For HfSe2 (single layer), which biaxial strain in its plane brings the mean nearest-neighbour distance to 2.657 Å? We accept a result within 0.001 Å. Calculations are done with PBEsol, using Quantum ESPRESSO. The available settings are -0.8, 0, +0.8 and +1.6 %. No other values can be run.

First run: 0 %. Result: 2.663 Å. The current result is too high. We know that stretching a crystal usually moves its atoms apart. So we move to -0.8 %. The result there is 2.657 Å. The result lies within the tolerance, so the search is over.